Which of 11 crystals of three elements has an effective electron mass of 0.66 mₑ, within 0.03 mₑ? I worked through them one at a time with PBE calculations in CP2K 2026.2. From earlier calculations I already had the minimum direct gap of each candidate:

| candidate | structure | minimum direct gap (eV) |
|---|---|---|
| ZrHf3S8 | Pmm2 | 0.85 |
| NbGaO4 | Pmc2_1 | 2.53 |
| ZrHfO4 | P-4m2 | 4.39 |
| ScAgSe2 | R3m | 1.43 |
| CdPbTe2 | P3m1 | 1.26 |
| Al3In2As5 | R3m | 0.54 |
| Sc2AlN3 | R3 | 2.30 |
| ZrGe2O6 | Immm | 0.88 |
| Li3AsO4 | Pmn2_1 | 4.29 |
| GeSn2N4 | Pm | 0.32 |
| Y2Si2O7 | C2/m | 4.86 |

I chose the next candidate using a trend from earlier results: for crystals of three elements, a larger minimum direct gap mostly means a larger effective electron mass.

For CdPbTe2, my first candidate, the effective electron mass is 0.32 mₑ. The value is too low, so NbGaO4 is tried next for its larger minimum direct gap of 2.53 eV. It gives 0.94 mₑ. The straight line through the last two points hits the target around a minimum direct gap of 1.96 eV. Sc2AlN3 is closest among the rest, with 2.30 eV, and gives 0.73 mₑ. Since the value is too high, the next choice is ScAgSe2, whose minimum direct gap is smaller at 1.43 eV. The result is 0.68 mₑ. So this crystal is the answer, after four runs.